At which biaxial strain in the (001) plane does the band gap of HfTi3O8 (Cm) reach 3.03 eV, within 0.01 eV? Calculations with PBEsol in GPAW 26.7.0 answer this. Only the settings -3.6, -2.4, -1.2 and 0 % are available for a run, and the search stays within them.

At 0 %, the first calculation yields 2.92 eV. The search starts at the end of the available range, but the value there is too low. As a result, every remaining candidate lies on one side, and −2.4 % comes next. It yields 3.03 eV. With this value inside the tolerance, no further run is needed.